The pressure at which the band gap of Sc5Al3N8 (R-3m) equals 0.71 eV within 0.01 eV is sought. Calculations are carried out with r2SCAN in VASP 6.6.1. No setting other than 0, 4, 8 and 12 GPa can be used in a run.

The first run is made at 0 GPa and gives 0.81 eV. The first run was made at the extreme setting of the range, and the value obtained there was too high. Only settings on one side remain, so 4 GPa is run next. It gives 0.78 eV.

From a linear estimate based on the last two results, the target is expected near 13.3 GPa. The closest setting that can be used is 12 GPa, where 0.71 eV is obtained. The target is met at 12 GPa, where the value is 0.71 eV. The search required three runs.